**Determination of the biaxial strain in the (11-20) plane at which SiGe (P-3m1) attains a specified minimum optical phonon frequency**

The biaxial strain in the (11-20) plane at which the minimum optical phonon frequency of SiGe (P-3m1) reaches 83.2 cm⁻¹, within 0.5 cm⁻¹, is sought. It is determined by calculations with PBE in GPAW. Calculations are available only at the settings 0, +0.8, +1.6 and +2.4 %.

The search is begun at 0 %, where 72.7 cm⁻¹ is found. At the outermost setting used in the first run, the value came out too low, which leaves only the settings on one side. Of these, +0.8 % is taken next and gives 76.9 cm⁻¹.

The result moved toward the target without reaching it. Continuing to +1.6 % gives 80.9 cm⁻¹. A straight line through the last two runs reaches the target at about +2.06 %. The nearest available setting, +2.4 %, gives 82.9 cm⁻¹. Agreement with the target within the tolerance is reached, and the search is closed, four runs having been made.